Among 14 sheets that contain selenium, I looked for one with an electron affinity of 3.7 eV within 0.1 eV, calculating the electron affinity with HSEsol in VASP for one candidate at a time. Before these calculations, I had relaxed all structures with PBE+D3(BJ). The following table gives the previously calculated band gap for each candidate.

```
candidate                           form  band gap (eV)
As2Se3                          2 layers           1.78
PtSe2            turned 180°, Se over Se           1.40
GeSnSe4                         2 layers           0.68
BiSbSe2I2                   single layer           1.83
ZrSe2                           3 layers           0.82
BiSbTeSe2                       2 layers           0.83
SnSeS                           2 layers           1.45
GeSn3Se8                    single layer           1.01
GaSe                            2 layers           2.25
SnSe2                           4 layers           1.17
WSeS                            4 layers           1.32
InSe                parallel, Se over Se           1.90
MoSe2                       single layer           2.14
HfSe2      turned 180°, Se over a hollow           1.16
```

Among sheets that contain selenium, a larger band gap has in earlier calculations mostly gone together with a smaller electron affinity, and I relied on this to choose the next candidate.

I started the search with As2Se3, whose electron affinity came out as 3.9 eV. That is too high. Moving to a larger band gap, I calculated InSe, whose band gap is 1.90 eV, and found 4.4 eV. The result for InSe moved away from the target, contrary to the rule of thumb, so the band gap is evidently not all that matters. I continued the search nonetheless. With the result too high, I selected GaSe, which has a larger band gap of 2.25 eV. It yielded 3.7 eV. This matches the target of 3.7 eV within the tolerance, so the search ended here after three runs.